Searching among crystals of space group P3m1 that contain nitrogen for a target band gap

We search 10 crystals of space group P3m1 that contain nitrogen for one with a band gap of 2.3 eV to within 0.1 eV. Candidates are calculated one after another using LDA in Quantum ESPRESSO. The crystal structures had been relaxed with PBE before these calculations. The following table gives the mean atomic mass, which is known for all candidates.

| candidate | mean atomic mass (u) |
|---|---|
| Al4InBN6 | 26.5 |
| Sc2Al3BN6 | 22.1 |
| TaNbN2 | 75.5 |
| AlInBN3 | 32.4 |
| AlGa3SbN3 | 50.0 |
| AlGa3PN3 | 38.6 |
| AlB5N6 | 13.8 |
| Ga2InBN4 | 40.1 |
| GaAl3N4 | 25.8 |
| AlGa3AsN3 | 44.1 |

For crystals of space group P3m1 that contain nitrogen, earlier results indicate that the band gap is mostly smaller when the mean atomic mass is higher. The search makes use of this. For AlGa3SbN3, the first candidate, the band gap comes out as 0.0 eV. The value falls short of the target, so we turn to a lower mean atomic mass and calculate Sc2Al3BN6 (22.1 u), which yields 2.4 eV. No further crystals need to be examined, since this one meets the target within the tolerance.